Tuning the mean nearest-neighbour distance of HfSi2SnO8 (I-4m2) by biaxial strain in the (110) plane

I want to find the biaxial strain in the (110) plane at which HfSi2SnO8 (I-4m2) has a mean nearest-neighbour distance of 1.7025 Å, within 0.0008 Å. For this, I run PBEsol calculations in ABINIT 10.8.3. My calculations are restricted to the settings -2, -1, 0, +1 and +2 %, so I cannot evaluate any value in between.

I begin with a run at 0 % and obtain 1.7100 Å. The result so far is too high. Since stretching a crystal usually moves its atoms apart, I move to -1 %, which gives 1.7060 Å.

The linear estimate from the last two runs is about -1.9 %. The closest setting is -2 %. It gives 1.7020 Å. This is close enough to 1.7025 Å, so no further run is needed.